# Screening crystals of space group Fd-3m for a chosen transverse speed of sound

Target: a transverse speed of sound of 3.170 km/s (tolerance 0.050 km/s) among 13 crystals of space group Fd-3m. I run r2SCAN in the unnamed code on one candidate after another. The mean atomic mass is already known for every candidate:

| candidate | mean atomic mass (u) |
|---|---|
| TaAgO3 | 67 |
| LiAl | 17 |
| Nb | 93 |
| LiReO4 | 43 |
| LiZn | 36 |
| AgNbO3 | 50 |
| TiO2 | 27 |
| LiGa | 38 |
| SnS2 | 61 |
| Co | 59 |
| Pd | 106 |
| VAgO3 | 41 |
| SnSe2 | 92 |

In earlier results for crystals of space group Fd-3m, mean atomic masses and transverse speeds of sound mostly move in opposite directions, a higher mean atomic mass with a lower transverse speed of sound. That guides which candidate I try.

For LiReO4, the first candidate, the transverse speed of sound is 1.506 km/s. Too low. I switch to a lower mean atomic mass, choosing LiAl at 17 u: 4.803 km/s. Drawing a straight line through the last two points, I expect the target near a mean atomic mass of 30 u. I take TiO2 (27 u) and get 3.176 km/s. This is the crystal sought. Search finished after three runs.